Volume per atom of FeO (NiAs type) as a function of strain along [11-20] under uniaxial stress

We want the strain along [11-20] under uniaxial stress that brings the volume per atom of FeO (NiAs type) to 9.630 Å³. A deviation of up to 0.007 Å³ is accepted. The runs use PBE, in the unnamed plane-wave code. The available settings are 0, +1.5, +3 and +4.5 %. No others can be run.

At +4.5 %, the starting point, the value is 9.773 Å³. The result so far is too high. Physics gives a guide here: stretching a crystal usually gives it more volume. Following it, we choose +1.5 % and obtain 9.675 Å³. A straight line through the last two runs reaches the target at about +0.1 %. The nearest setting available is 0 %. It gives 9.632 Å³. The result falls within the tolerance. No further runs are needed.